Search among 10 crystals that contain zirconium for an effective hole mass of 1.0 mₑ within 0.1 mₑ, calculating one candidate at a time with GLLB-SC in GPAW 26.7.0. All structures had been relaxed with PBE+D3(BJ) before these calculations.

Each candidate already has a calculated minimum direct gap, listed below.

```
candidate  structure  minimum direct gap (eV)
ZrHf2TiS8       P2/m                      1.0
ZrSnS4          P3m1                      2.5
ZrHf3S8        P-3m1                      1.8
ZrPCl           P3m1                      3.2
ZrHfSe2S2       P2/m                      1.3
Zr3HfSe7S       P3m1                      1.6
Zr3HfSe8       P-3m1                      0.8
Zr2SeS3         P3m1                      1.9
ZrTiS4          P3m1                      1.1
ZrHfS4          P2/m                      1.8
```

Among crystals that contain zirconium, a larger minimum direct gap has mostly gone with a larger effective hole mass in earlier results. The choice follows this.

ZrHf3S8 first: 0.7 mₑ. The value lies below the target, and a candidate with a larger minimum direct gap is taken: ZrSnS4 (2.5 eV), which gives 1.0 mₑ. This crystal lies within tolerance of the target, and the search is complete.